Calculations with PBEsol in VASP are used to determine the pressure at which the volume per atom of Co2CuBiO4 (C2/m) comes to 10.379 Å³, within a tolerance of 0.050 Å³. Runs can be made at 0, 5, 10, 15 and 20 GPa, but not at values in between or beyond these.

At 0 GPa, the initial run gives a value of 11.214 Å³.

The result up to this point is too high. It is known that pressure lowers the volume per atom, so the setting has to be shifted accordingly, and with 10 GPa the calculation gives 10.632 Å³.

The linear estimate based on the two most recent runs is about 14.3 GPa. Since 15 GPa is the nearest setting available, we calculate there and find 10.395 Å³.

This meets the target of 10.379 Å³ within the tolerance, and so the search is finished.